**The strain along [11-20] under uniaxial stress that gives Mg2GeSnO6 (R3) a chosen band gap**

For Mg2GeSnO6 (R3), the band gap depends on strain along [11-20] under uniaxial stress. The aim is a value of 2.99 eV, within 0.01 eV. The calculations are done with PBE in GPAW. The settings at which a calculation may be performed are restricted to -1, 0, +1 and +2 %.

The search begins at +2 %. There the value is 2.90 eV.

An end setting was tried first, and the value was too low. The remaining settings all lie on one side of it. Next comes +1 %, which gives 2.97 eV.

The last step went the right way but not far enough. So the next run is further on, at 0 %. It gives 3.03 eV.

Here the search stops without success. The results for 0 % and +1 % lie on either side of 2.99 eV. No setting sits between these two. Neither result falls within the tolerance. Of the two, +1 % is closer, giving 2.97 eV. A linear estimate places the target near +0.7 %.